For SnSe2 (CdI2 type), the strain along [1-100] under uniaxial stress is varied until the band gap lies within 0.01 eV of 0.66 eV. The band gap at each setting is calculated with G0W0@PBE in VASP 6.6.1. Lattice parameters and atomic positions were fixed at the values from a PBE+D3(BJ) relaxation. Runs are available only at 0, +0.5, +1 and +1.5 %.

A first calculation at 0 % yields 0.74 eV. With the first run at an end of the range and its result too high, the remaining candidates lie on one side. +1 % is run next and gives 0.66 eV. This meets the target of 0.66 eV within the allowed deviation. No further runs are needed.